Finding the share of O replaced by S that gives NbBO4 (I4_1/amd) a chosen formation energy

Task: find the share of O replaced by S at which NbBO4 (I4_1/amd) has a formation energy of -0.7038 eV/atom, give or take 0.0600 eV/atom. Each run uses PBEsol in CP2K. Calculations can be run at 0, 12.5, 87.5 and 100 %, and at no other setting.

A first calculation at 87.5 % gives -0.8266 eV/atom.

The value is below the target. To find out which way to move, we add a run at 100 %. This gives -0.6832 eV/atom.

That lies within the tolerance. The search is complete after two runs.

Between the runs, interpolation gives about 98.2 % for exactly -0.7038 eV/atom.